Among 8 crystals that contain silver, we search for one whose band gap equals 1.5 eV to within 0.1 eV. Each candidate is calculated in turn with HLE16 in VASP 6.6.1. The crystal structures entering these calculations had been relaxed with HSE06 in a prior step.

We start from the mean atomic mass of the candidates, which is known and listed here.

```
candidate   structure  mean atomic mass (u)
CdCuAgI4          I-4                   113
Ag2SiSe3       Cmc2_1                    80
NbAg3Te3Se       Ima2                   110
LaAlAg2O4        C2/m                    56
CdAg2I4         I-42m                   119
Cd2Cu3AgI8         C2                   110
Cd2CuAg3I8         C2                   116
NbAg3Te3Se        R3m                   110
```

Earlier results give a useful pointer here: among crystals that contain silver, those with a higher mean atomic mass tend, in most cases, to have a larger band gap as well.

A first calculation on CdAg2I4 yields 3.3 eV. As the value is too high, the next candidate should have a lower mean atomic mass. For Ag2SiSe3, with 80 u, the calculation gives 1.5 eV. That crystal meets the target within the tolerance, so the search concludes here, having taken two runs.